We want to find the biaxial strain in the (10-10) plane at which SiO2 (P6_222) has a volume per atom of 14.261 Å³, give or take 0.030 Å³. The runs use MACE-MPA-0 in MACE. Calculations are possible at -2, -1, 0, +1 and +2 %, and at no other settings.

We start at 0 % and get 13.984 Å³. So far the value is too low, and stretching a crystal usually gives it more volume. That points to +2 % as the next setting, and it gives 14.254 Å³. That meets the target: at +2 %, the value is 14.254 Å³. The search took two runs.